At what pressure does the density of ZnSe (zinc blende) reach 5.165 g/cm³, to within 0.009 g/cm³? In this example we answer that question with PET-OMat-S calculations in UPET. You cannot pick any setting you like, though. A run can be carried out at 0, 0.5, 1, 1.5 and 2 GPa only.

Starting at 1.5 GPa, we obtain 5.202 g/cm³. So far the value is too high. Since pressure raises the density, the next setting to try is 1 GPa, which gives 5.159 g/cm³. That is close enough to the target of 5.165 g/cm³, and we can stop.